The question is which biaxial strain in the (001) plane gives BaCu2Se2 (I4/mmm) a mean nearest-neighbour distance of 2.673 Å, within a tolerance of 0.001 Å. Each step is a calculation with r2SCAN, carried out in VASP. Because runs can only be performed at -1.5, -1, -0.5 and 0 %, the question comes down to choosing among these settings.

To begin with, a run at 0 % gives 2.680 Å.

It is known that stretching a crystal usually moves its atoms apart. Since the value found so far is too high, the search shifts accordingly to -0.5 %, where the result is 2.676 Å.

A linear estimate from the last two runs points to roughly -0.88 %, so the next run uses the nearest available setting, -1 %, and yields 2.673 Å.

This result is close enough to the target of 2.673 Å, and the search stops.